We want to know the biaxial strain in the (001) plane for which the band gap of CsF (rock salt) comes to 5.35 eV within 0.01 eV. Calculations with PBEsol+D3, carried out in SIESTA, will tell us. The set of possible settings is fixed: runs can be made at 0, +1, +2 and +3 %, but not at any other value.

The first calculation, at 0 %, yields 5.45 eV. Since the first run already sat at an end of the range and came out too high, the search can only move the other way. +1 % gives 5.35 eV. This meets the target of 5.35 eV within the tolerance, and the search is complete.